## Determination of the pressure that gives CoCu2Ag3 (P4mm) the required volume per atom

The pressure is varied until the volume per atom of CoCu2Ag3 (P4mm) equals 14.127 Å³ to within 0.030 Å³. Each run is a calculation with PET-OMat-S in UPET 0.3.1. The set of admissible settings is restricted to 0, 1.5, 3 and 4.5 GPa.

A first calculation is carried out at 0 GPa. It gives 14.661 Å³. At this stage the result is too high. It is known that pressure lowers the volume per atom. The search therefore moves to 3 GPa, where the calculated value is 14.298 Å³. Fitting a straight line to the two most recent runs gives an estimate of about 4.4 GPa. The nearest setting that can be used is 4.5 GPa, where the result is 14.138 Å³. The result matches the target within the tolerance, and the workflow stops after three runs.